My aim in this section is to find the share of Y replaced by Hf at which YB2 (P6/mmm) attains a volume per atom of 9.908 Å³, to within 0.100 Å³. The calculations were done with rev-vdW-DF2, using VASP. The available data are limited to the settings 0, 33.3, 66.7 and 100 %.

The first run, at 66.7 %, gives 10.493 Å³. That is too high, but from one point alone I cannot tell which direction lowers it. I therefore tried 33.3 % and obtained 11.207 Å³. A linear estimate from the last two results places the target near 94 %. I therefore ran at 100 %, the closest setting available, which gives 9.864 Å³. That is close enough to 9.908 Å³, and the search is complete.